For PbSe2 (I4/mcm), the share of Se replaced by S giving a density of 7.219 g/cm³ within 0.050 g/cm³ is located with LDA calculations in SIESTA 5.4.2. Only 0, 25, 50, 75 and 100 % are supported as settings for new runs.

The first run, at 0 %, gives 7.722 g/cm³. The opening run at the outermost setting gave too high a value. The search was accordingly continued on the only side left, with 25 %, for which 7.471 g/cm³ was obtained. From a straight line through the last two results, the target is expected at about 50 %. The run at 50 %, the nearest possible, gives 7.220 g/cm³. This is within the tolerance, and the search ends.